**Search for a target lattice parameter a in a set of crystals of space group Pmmm that contain silicon**

The aim is to find, among 8 crystals of space group Pmmm that contain silicon, a crystal whose lattice parameter a is 3.549 Å to within 0.040 Å. Candidates are calculated one after another using PBE in Quantum ESPRESSO.

Known values of mean atomic mass for the candidates are listed in the following table.

| candidate | mean atomic mass (u) |
|---|---|
| HfTi2VSi4 | 54.69 |
| TiSi2SnO8 | 29.23 |
| Ti3NbSi2Ge2 | 54.74 |
| NiPd3Si8 | 50.22 |
| ZrSi2PbO8 | 40.22 |
| ZrHf2MoSi4 | 82.06 |
| SiGe2SnO8 | 35.00 |
| NiIr3Si8 | 71.67 |

Earlier results for crystals of space group Pmmm that contain silicon show that those with a higher mean atomic mass mostly also have a larger lattice parameter a. This relation guides the choice of the next candidate. Calculation begins with NiPd3Si8, which gives 3.973 Å. The result is too high, so a crystal with a lower mean atomic mass is taken next: TiSi2SnO8, with a mean atomic mass of 29.23 u. It gives 2.895 Å. A linear estimate places the target at a mean atomic mass of about 41.96 u. The closest remaining choice, ZrSi2PbO8 with 40.22 u, returns 3.012 Å. The search is concluded without success. On the evidence so far, and following the rule that directed the search, a mean atomic mass between 40.22 u and 50.22 u would be required. No candidate yet untried lies in that interval. The result nearest to it was 3.973 Å, obtained for NiPd3Si8.